For ScInN2 (P3m1), the biaxial strain in the (0001) plane is varied until the mean nearest-neighbour distance comes within 0.001 Å of 2.116 Å, with each setting calculated in VASP at the PBEsol level. Runs are restricted to the settings -1, 0, +1 and +2 %.

At 0 %, a value of 2.111 Å is obtained in the first run.

The value obtained so far is too low. Since stretching a crystal usually moves its atoms apart, the next run is made with +1 %, which gives 2.116 Å.

This is within the tolerance around the target of 2.116 Å, and the search is ended after two runs.